The question here is at which pressure the c-axis lattice thermal conductivity at 300 K of La2SO2 (P-3m1) reaches 12.47 W/(m K), within 0.40 W/(m K). I answer it with calculations using PET-OMat-S+D3(BJ) in UPET. The calculations can be set up at 0, 2, 4, 6 and 8 GPa, and at no other settings.

At 8 GPa the result is 17.23 W/(m K). The value from the first run, taken at an end of the range, was too high. The settings left to try all lie on the same side of it. Of these, 4 GPa is next, with a result of 12.72 W/(m K). This lies within the tolerance of the target, so the search ends here.